At which share of Ta replaced by Nb does the lattice parameter b of TaGaO4 (P2/c) reach 5.669 Å, within 0.001 Å? Calculations with MACE-MPA-0 in MACE 0.3.16 are used to find out. The accessible settings are limited to 0, 25, 50, 75 and 100 %.

Starting at 25 %, the calculation returns 5.650 Å. The value is below the target, but the direction of change is not yet known. At 0 %, a second run gives 5.646 Å. The change was in the wrong direction. A run at 50 %, on the other side, gives 5.657 Å. The target has not yet been reached in this direction, so 100 %, further along, is tried next and gives 5.669 Å. This meets the tolerance. The search is complete.